Finding the thickness of a film with (111) faces at which Rb2PdCl6 (Fm-3m) reaches a wanted electron affinity

This search targets an electron affinity of 5.461 eV (within 0.010 eV) for Rb2PdCl6 (Fm-3m), varying the thickness of a film with (111) faces. All runs use r2SCAN in GPAW 26.7.0. Runs can be performed at 5.7, 11.4, 17.1 and 22.8 Å, but not at any intermediate setting.

We start at 5.7 Å, which gives 5.247 eV.

A value that is too low at an end setting leaves only one direction open. Moving that way, we try 11.4 Å next and find 5.407 eV.

We moved in the right direction but fell short, and try 17.1 Å next. It gives 5.461 eV.

The result falls within the tolerance, and no further runs are needed.